**Finding a target Debye temperature among crystals that contain aluminium**

Calculations in tblite 0.8.0 with GFN1-xTB give the Debye temperature of one candidate at a time. The search covers 15 crystals that contain aluminium. The target is 281.6 K, within 5.0 K. Each candidate comes with a known mean atomic mass:

```
candidate          mean atomic mass (u)
Al3GaIn2P6 (Cm)                   47.18
Al4As3P (Amm2)                    45.46
Al5GaAs3P3 (P3m1)                 43.53
AlGa5As5P (Pm)                    65.10
Al8As7P (Pmm2)                    48.21
Al4Ga2AsP5 (Cm)                   39.76
Al4As3P (P-4m2)                   45.46
AlAs (Pa-3)                       50.95
AlGa2In2P5 (R3m)                  55.09
AlGa4As4P (Cm)                    63.65
AlB3AsP3 (P3m1)                   28.41
Al4InP5 (R3m)                     37.76
AlGa5As6 (R3)                     68.76
AlGa2In3P6 (Cm)                   58.06
AlGa2As3 (Pm)                     65.20
```

The choice is guided by earlier results. In crystals that contain aluminium, a higher mean atomic mass mostly comes with a lower Debye temperature.

The first candidate is Al5GaAs3P3. Its Debye temperature comes out at 374.7 K.

Above target, so the search turns to a higher mean atomic mass. AlGa2In2P5 has 55.09 u and gives 335.0 K.

That is too high. So a crystal with a higher mean atomic mass comes next: AlGa4As4P, whose mean atomic mass is 63.65 u. It gives 298.0 K.

The linear estimate is a mean atomic mass of about 67.44 u. Nearest among the rest is AlGa5As6, with 68.76 u. Its result is 284.0 K.

This is within the tolerance. It is the crystal we were looking for.